The target is a longitudinal speed of sound of 5.59 km/s, with a tolerance of 0.20 km/s, and the candidates are 11 crystals of space group Cm. Their longitudinal speed of sound is calculated individually with PET-OMAD-S in UPET 0.3.1. Earlier calculations provide the mean nearest-neighbour distance for all candidates. These values are collected below.

```
candidate,mean nearest-neighbour distance (Å)
Mg2ZnHgTe4,2.7153
Si3Ge3Pb2,2.4640
Zr2SiGe3N8,1.9356
TaReWP3,2.4331
K3NaAg8S6,2.6237
Si9Ge2Sn,2.3730
BiSb3Te4S2,2.8375
GaIn4As5,2.5653
Li2Ga2Se3S,2.3515
Al4Sb2AsP,2.4745
ScAl2B5P8,2.0662
```

Within crystals of space group Cm, those with a larger mean nearest-neighbour distance have in earlier results mostly shown a lower longitudinal speed of sound. The next candidate is chosen with this in mind.

1. The first calculation, for ScAl2B5P8, yields a longitudinal speed of sound of 7.91 km/s.
2. The result exceeds the target. The next candidate is therefore TaReWP3, whose mean nearest-neighbour distance is larger at 2.4331 Å. Its result is 5.58 km/s.

This is the crystal that was looked for, and the search stops here.